# Finding the pressure that gives NaCl (rock salt) a target band gap

The target is a band gap of 5.368 eV (within 0.040 eV) for NaCl (rock salt). Calculations with PBEsol in VASP locate the required pressure. Runs are available at 0, 2, 4 and 6 GPa and at no intermediate values.

We start at 0 GPa and obtain 5.020 eV. An initial calculation at the limit of the range gave a value below the target. Only settings in one direction are therefore left, and 4 GPa follows with 5.496 eV. From a straight line through the two latest results, the target lies near 2.9 GPa. We use 2 GPa, the closest setting, and obtain 5.277 eV. No setting meets the tolerance. The target of 5.368 eV lies between the results for the neighbouring settings 2 GPa and 4 GPa, yet neither is close enough. The closest is 2 GPa, with 5.277 eV. A straight line between the two results reaches the target at about 2.8 GPa.